### Selecting from crystals of two elements by transverse speed of sound

This search covers 12 crystals of two elements. We seek a transverse speed of sound of 3.002 km/s within 0.060 km/s. Each candidate is calculated in turn with optB88-vdW in VASP. The table lists the mean nearest-neighbour distance of each candidate, taken from earlier calculations.

```
candidate             mean nearest-neighbour distance (Å)
YGa3 (Cu3Au type)                                  3.0243
AlNi (P4/mmm)                                      2.5004
Al2Co (antifluorite)                               2.4441
HfB (rock salt)                                    2.4180
GeTe (R3m)                                         2.8563
InP (wurtzite)                                     2.5755
YAl3 (Cu3Au type)                                  3.0171
InN (rock salt)                                    2.3514
ScCd (CsCl type)                                   3.0471
BN (wurtzite)                                      1.5666
AlNi (R-3m)                                        2.4990
IrW (Pmma)                                         2.7420
```

This trend holds for crystals of two elements in earlier results: a larger mean nearest-neighbour distance mostly means a lower transverse speed of sound. It guides the next choice.

A first calculation, for ScCd, gives 2.360 km/s. Since this is too low, a crystal with a smaller mean nearest-neighbour distance is taken next: GeTe, with a mean nearest-neighbour distance of 2.8563 Å, which gives 1.994 km/s. Against expectation, GeTe moved the result away from the target. Mean nearest-neighbour distance is only part of the picture. The search continues. Since the value is too low, we try IrW. Its mean nearest-neighbour distance of 2.7420 Å is smaller. The result is 2.986 km/s. This crystal is the one sought, and the search stops.